Here we look for a crystal with a minimum direct gap of 0.50 eV, within 0.07 eV, among 10 films that contain nitrogen. One candidate at a time is calculated with PBE using VASP 6.6.1.

Earlier calculations give the mean nearest-neighbour distance of each candidate, listed in the table below.

| candidate | crystal structure | film | mean nearest-neighbour distance (Å) |
|---|---|---|---|
| Sc2Al5Ga3N10(11-20) | – | 8 Å, Sc at the surface | 1.894 |
| Ge2SiN4(010) | P2_1/m | 4.6 Å | 1.742 |
| Sc2AlN3(10-10) | P-3m1 | 8.1 Å | 2.010 |
| In2AsN(11-20) | P3m1 | 7.9 Å | 2.263 |
| InAlN2(110) | I-42d | 10.1 Å | 1.935 |
| NaNO2(010) | Imm2 | 13.7 Å | 1.564 |
| AlGaPN(11-20) | P3m1 | 7.0 Å | 1.995 |
| CaZrPN(11-20) | R3m | 7.1 Å | 2.251 |
| LiCuSi4N6(110) | – | 9 Å, Cu at the surface | 1.746 |
| GaInN2(11-20) | R3m | 6.8 Å | 1.963 |

Among films that contain nitrogen, those with a larger mean nearest-neighbour distance have mostly shown a smaller minimum direct gap in earlier results. That rule guides the choice here. As a first try, NaNO2(010) gives 1.98 eV. That is too high, so next is a crystal with a larger mean nearest-neighbour distance: Sc2AlN3(10-10), at 2.010 Å. It gives 0.84 eV. Because the result is too high, we choose CaZrPN(11-20), whose mean nearest-neighbour distance of 2.251 Å is larger. Its result is 1.04 eV. Here CaZrPN(11-20) breaks the rule of thumb, since its result lies further from the target. This shows that mean nearest-neighbour distance is not everything, so we keep searching. Because the result is too high, we choose In2AsN(11-20), whose mean nearest-neighbour distance of 2.263 Å is larger. Its result is 0.50 eV. Here we have found the crystal we wanted, after four runs.